### The biaxial strain in the (001) plane at which CdS (zinc blende) reaches the wanted density

The density of CdS (zinc blende) should come to 4.591 g/cm³, within 0.005 g/cm³. I searched for the biaxial strain in the (001) plane that does this, using PET-OMat-S in UPET. We can only run it at -3, -2, -1 and 0 %.

At -2 %, the result was 4.649 g/cm³. The value is too high. From physics, stretching a crystal usually lowers its density. So the next run uses 0 %. The result is 4.588 g/cm³.

This lies within the tolerance of the target. The search took two runs. Between the runs, an interpolation puts exactly 4.591 g/cm³ near -0.10 %.